# Picking one of the crystals that contain phosphorus by its formation energy

Here we ask which of 9 crystals that contain phosphorus comes within 0.0200 eV/atom of a formation energy of -0.6193 eV/atom. Calculations with RPA@r2SCAN in VASP are run for one candidate after another. All calculations start from crystal structures relaxed with r2SCAN+rVV10. We already know the mean atomic mass of all candidates, as the following table shows.

| candidate | structure | mean atomic mass (u) |
|---|---|---|
| B2PN | Amm2 | 16.7 |
| B6P5N | P-62m | 19.5 |
| Al2PN | Amm2 | 24.7 |
| BSbAsP | R3m | 59.6 |
| Ga2PN | Amm2 | 46.1 |
| B4P3N | Imm2 | 18.8 |
| B4PN3 | Imm2 | 14.5 |
| B3PN2 | Cmcm | 15.2 |
| AlSbAsP | R3m | 63.7 |

For crystals that contain phosphorus, earlier results point to a simple trend: the mean atomic mass and the formation energy tend to rise together, so a higher mean atomic mass mostly means a higher formation energy. That trend guides our choice. Our first calculation is for Ga2PN, with a result of -0.0136 eV/atom. Too high. The next candidate should have a lower mean atomic mass, so we pick B4PN3, with 14.5 u, and get -0.6901 eV/atom. A straight line through the last two results puts the target at a mean atomic mass of about 17.8 u. Of the candidates left, B4P3N comes nearest (18.8 u), and it gives -0.1744 eV/atom. Drawing a straight line through the last two results, we expect the target near a mean atomic mass of 15.1 u. The closest remaining candidate is B3PN2, at 15.2 u, which gives -0.6118 eV/atom. So this crystal is the one we were searching for, and we can stop here.